The task: find the thickness of a film with (001) faces that gives AlN (rock salt) a band gap of 3.334 eV, within 0.006 eV. We calculate with PBE in VASP 6.6.1. The runs exist for 6.1, 8.1, 10.1 and 12.2 Å, and for no other settings.

The first run, at 10.1 Å, gives 3.319 eV. We fall short of the target. A second run at 12.2 Å shows the direction. It gives 3.334 eV. This lies within the tolerance of the target, so the search ends.